## Memo: biaxial strain in the (001) plane needed to reach a target volume per atom for Ti2NiWSi4 (Pm)

This memo reports a search for the biaxial strain in the (001) plane at which Ti2NiWSi4 (Pm) has a volume per atom of 13.45 Å³, to within 0.02 Å³. All runs use PBEsol in VASP 6.6.1. Only the following settings can be checked: -2.4, -1.2, 0, +1.2 and +2.4 %.

Starting at 0 % yields 13.66 Å³.

So far the value is too high, and stretching a crystal usually gives it more volume. On that basis -1.2 % is next. Outcome: 13.55 Å³.

From the last two points, a linear estimate places the target at about -2.3 %. The run at -2.4 %, the closest setting, returns 13.46 Å³.

That is within tolerance of the target, so the search stops here.

Below is the complete list of runs, kept in the order they were performed.

\begin{tabular}{lr}
\hline
strain (\%) & volume per atom (Å³) \\
\hline
0 & 13.66 \\
-1.2 & 13.55 \\
-2.4 & 13.46 \\
\hline
\end{tabular}